Goal: find the biaxial strain in the (001) plane at which the minimum direct gap of SiO2 (rutile) reaches 5.64 eV, within 0.04 eV. Calculations with r2SCAN in Quantum ESPRESSO answer this. The crystal structures had been relaxed with PBE before these calculations. Runs are possible only at -2.4, -1.2, 0, +1.2 and +2.4 %.

Run one is at 0 % and gives 5.71 eV. Too high, with no direction known from one run. Second run at -2.4 %: 6.13 eV. That step went the wrong way. The next run, at +1.2 % on the other side, gives 5.53 eV. Search ends without a match. 5.64 eV lies between the results of the neighbours 0 % and +1.2 %, yet both miss the tolerance. 0 % comes closest at 5.71 eV, and linear interpolation puts the target near +0.5 %.